## On the choice of biaxial strain in the (001) plane for a given mean nearest-neighbour distance of LaFe4P12 (Im-3)

The question addressed is which biaxial strain in the (001) plane brings the mean nearest-neighbour distance of LaFe4P12 (Im-3) to 2.294 Å, within 0.001 Å. Answers are obtained from MACE-MPA-0 calculations carried out in MACE. Calculations are available only at the following settings: -1, -0.5, 0, +0.5 and +1 %.

At -0.5 %, the initial calculation yields 2.290 Å.
The result up to this point is too low. Given that stretching a crystal usually moves its atoms apart, the setting 0 % is examined next. It gives 2.296 Å.
Although 2.294 Å lies between the results for -0.5 % and 0 %, which are adjacent among the available settings, neither result falls within the tolerance. Of the two, 0 % comes closest, with 2.296 Å. Interpolating linearly gives an estimate of about -0.17 %.